Calculations with PET-OMat-S in UPET 0.3.1 are used to establish the share of Ti replaced by V that gives TiFe (CsCl type) a density of 7.34 g/cm³, to within 0.05 g/cm³. Calculations are available only at the settings 0, 33.3, 66.7 and 100 %.

The first run, at 33.3 %, gives 6.94 g/cm³. This is too low. Since one run does not show which direction to take, a second run is made at 66.7 %, giving 7.19 g/cm³. A straight line through the last two runs reaches the target at about 87 %. The nearest available setting, 100 %, gives 7.44 g/cm³. The search ends without a suitable setting. The neighbouring settings 66.7 % and 100 % give results on either side of the target, 7.34 g/cm³, and both lie outside the tolerance. The nearest result, 7.44 g/cm³, belongs to 100 %. Linear interpolation places the target at about 87 %.